## Screening crystals that contain germanium for a target band gap

Among 11 crystals that contain germanium, a crystal with a band gap of 3.45 eV, within 0.10 eV, is sought. The candidates are calculated individually with r2SCAN in VASP. The geometries were not optimised in these runs but taken from relaxations performed with PBEsol.

The candidates and their mean atomic mass, which is already known, are given below.

| candidate | structure | mean atomic mass (u) |
|---|---|---|
| Ge3SnO8 | Pmmm | 38.72 |
| GeBiSbSe4 | I-4m2 | 102.75 |
| SiGe9 | Imm2 | 68.18 |
| HfTiCu2Ge2 | Cmmm | 83.12 |
| GeSn3O8 | C2/m | 46.40 |
| WGe2O5 | C2/m | 51.14 |
| BaGeO3 | R-3m | 51.59 |
| PdPtSiGe | Cc | 100.55 |
| NaGeNO | Pca2_1 | 31.41 |
| Si3Ge3Sn2 | Cm | 67.45 |
| Pt2SiGe | Pmma | 122.72 |

Earlier results for crystals that contain germanium show that those with a higher mean atomic mass mostly have a smaller band gap. This relation guides the choice of the next candidate.

BaGeO3 is calculated first. Its band gap is 2.59 eV. Being too low, the last result points to a lower mean atomic mass. NaGeNO, with 31.41 u, is calculated next and gives 3.50 eV. This crystal therefore meets the requirement, and the search concludes after two runs.